For 13 crystals of space group Pm, the band gap is computed one by one with r2SCAN using GPAW 26.7.0, until a value of 1.7 eV within 0.1 eV is found. Prior to these calculations, all structures were relaxed using PBEsol. The following table gives the mean atomic mass, already known, for every candidate.

| candidate | mean atomic mass (u) |
|---|---|
| Si2GeSnO8 | 31.29 |
| Al3GaAs2P2 | 45.31 |
| ScAl2InN4 | 33.72 |
| Hg4Se3S | 133.92 |
| Al2GaIn2As3P2 | 64.00 |
| Al2GaBiO6 | 42.87 |
| CaZrTiPbO6 | 48.24 |
| Co2NiPdSi3Ge | 54.98 |
| Zn4TeSe2S | 72.39 |
| Cd4SeS3 | 78.10 |
| ZrNiSiGe | 62.66 |
| Ga2In2As3P | 78.10 |
| NiPdPt2Ge4 | 105.72 |

Earlier results for crystals of space group Pm show that a higher mean atomic mass mostly goes with a smaller band gap. This is used to guide the choice of candidates. The first candidate is Zn4TeSe2S, and its band gap comes out as 1.3 eV. Too low a value calls for a lower mean atomic mass, and ZrNiSiGe, with 62.66 u, is calculated next, yielding 0.0 eV. The result for ZrNiSiGe moved away from the target, contrary to the rule of thumb, so the mean atomic mass is evidently not the only factor. The search is continued. As the value lies below the target, ScAl2InN4 is selected, having a lower mean atomic mass of 33.72 u. It gives 2.7 eV. A straight line through the last two results puts the target at a mean atomic mass of about 44.44 u. Of the candidates left, Al3GaAs2P2 comes nearest, at 45.31 u. It gives 1.7 eV. The search is ended here, since this crystal is the one sought. It was found after four runs.